This search covers 11 crystals of space group R3m. The goal is an elastic constant C12 of 44.7 GPa, within 4.0 GPa. Each candidate is calculated in turn with PET-OMAD-S in UPET.

The table below lists the mean nearest-neighbour distance of each candidate. These values come from earlier calculations.

```
candidate    mean nearest-neighbour distance (Å)
Hg5Te3Se2                                 2.7204
Ge4SnTe2S3                                2.7162
HfTi4CN4                                  2.1319
HfNbC                                     2.2018
AlBP2                                     2.0742
BaZnGaPt                                  2.7380
Al7As5P2                                  2.4172
K2Ba3Sr2Ca                                4.1168
Ca4In4Sb3As                               2.9251
Zn3Be2TeS4                                2.2535
Ge2Sn5C3                                  2.3501
```

Among crystals of space group R3m, a larger mean nearest-neighbour distance usually goes with a lower elastic constant C12. The search uses this to pick the next candidate.

First, Ca4In4Sb3As is calculated. It gives 20.5 GPa. The value falls short of the target. The search moves to a smaller mean nearest-neighbour distance. Al7As5P2 has 2.4172 Å and gives 46.6 GPa. The search is complete after two runs. This crystal meets the target.